Screening crystals that contain selenium for a target minimum direct gap

Goal: a minimum direct gap of 1.343 eV, within 0.040 eV, among 10 crystals that contain selenium. One candidate per run, calculated with r2SCAN+rVV10+SOC in the unnamed code.

Each candidate's mean nearest-neighbour distance, as obtained in earlier calculations, is given here.

| candidate | structure | mean nearest-neighbour distance (Å) |
|---|---|---|
| WSeS | P-6m2 | 2.460 |
| MoSe2 | P6_3/mmc | 2.528 |
| Cd2TeSe | P3m1 | 2.689 |
| Zn3Te2Se | I-4m2 | 2.551 |
| InSe | P6_3/mmc | 2.643 |
| Ga3InSe4 | P3m1 | 2.497 |
| Cd2TeSe | R3m | 2.687 |
| ZnSnSe2 | P-6m2 | 2.544 |
| Sn3TeSe5 | R3 | 2.733 |
| Zn4PbSe5 | R3m | 2.486 |

In earlier results on crystals that contain selenium, mean nearest-neighbour distances and minimum direct gaps mostly move in opposite directions, a larger mean nearest-neighbour distance going with a smaller minimum direct gap. The search relies on this. MoSe2 comes first and gives 1.437 eV. To lower the result, Zn3Te2Se is tried, with a larger mean nearest-neighbour distance of 2.551 Å. It gives 1.350 eV. This crystal is the one sought, and the search ends.